The study seeks the biaxial strain in its plane at which MoSeS (single layer) has a minimum direct gap of 1.53 eV, within 0.05 eV. We run HSE06@PBE in GPAW to find it. Before these calculations, we relax the crystal structures with r2SCAN. Runs are available at 0, +1.5, +3 and +6 % and at no other setting.

Our first run uses +1.5 % and returns 1.82 eV.

The result is too high. One point does not fix the direction, so we test +6 %, which yields 1.39 eV.

Because +1.5 % and +6 % give values on either side of the target, we calculate at +3 %, between them. It gives 1.66 eV.

The search ends without a suitable setting. The target of 1.53 eV lies between the results for +3 % and +6 %, which are neighbours, but neither falls within the tolerance. The closest is +3 %, with 1.66 eV, and a straight line between the two results reaches the target at about +4.4 %.